Using the unnamed code with r2SCAN, we screen 9 crystals of three elements one by one for a density of 3.170 g/cm³ within 0.200 g/cm³.

Already known for all candidates is the mean atomic mass, shown below.

```json
[
  {"candidate": "MgGa2As2", "structure": "R-3m", "mean atomic mass (u)": 62.72},
  {"candidate": "Li8SO3", "structure": "Pm-3m", "mean atomic mass (u)": 11.30},
  {"candidate": "Li3InO2", "structure": "Cmme", "mean atomic mass (u)": 27.94},
  {"candidate": "Co3InN", "structure": "Pm-3m", "mean atomic mass (u)": 61.13},
  {"candidate": "MgIn2O4", "structure": "spinel", "mean atomic mass (u)": 45.42},
  {"candidate": "V6SnPb", "structure": "Pm-3", "mean atomic mass (u)": 78.95},
  {"candidate": "HfSiO4", "structure": "P6_3mc", "mean atomic mass (u)": 45.10},
  {"candidate": "Ge2Sn3O10", "structure": "Cmmm", "mean atomic mass (u)": 44.09},
  {"candidate": "ZrSi2O6", "structure": "C222", "mean atomic mass (u)": 27.04}
]
```

For crystals of three elements, earlier results link a higher mean atomic mass mostly to a higher density. This guides the selection. First, MgGa2As2 is calculated: 4.915 g/cm³. This is too high, so a crystal with a lower mean atomic mass follows: MgIn2O4 (45.42 u), giving 5.902 g/cm³. The step to MgIn2O4 went the wrong way, showing that the mean atomic mass is not all that counts. We continue. Since the value lies above the target, we turn to ZrSi2O6, whose mean atomic mass is lower at 27.04 u. It gives 2.636 g/cm³. From a straight line through the last two points, the target lies at a mean atomic mass near 30.05 u. We calculate Li3InO2 (27.94 u) and obtain 3.311 g/cm³. This is the crystal sought, found after four runs.